**Electron affinity of ZnO (zinc blende) as a function of thickness of a film with (110) faces**

This section determines the thickness of a film with (110) faces at which ZnO (zinc blende) has an electron affinity of 5.059 eV, within 0.010 eV, using LDA in CP2K. Geometries come from an earlier relaxation with r2SCAN. At present, runs can be set up at 6.4, 8.1, 9.7 and 11.3 Å only.

A first run at 9.7 Å results in 5.159 eV. One run leaves the direction open, and the value is too high. The second run, at 8.1 Å, gives 5.055 eV. With this, the search is complete after two runs.